For SrCaTi2O6 (I-42m), which biaxial strain in the (001) plane gives a minimum direct gap of 2.39 eV, within 0.01 eV? We answer this with calculations in Quantum ESPRESSO, using PBEsol. Calculations can be run only at the following settings: -4.5, -3, -1.5 and 0 %.

At -4.5 %, the starting point, the result is 2.44 eV. With the first setting already at the limit of the range and its result too high, every remaining candidate lies on one side. Next in line is -3 %, with a result of 2.39 eV. This is within the tolerance of the target, and the search is complete.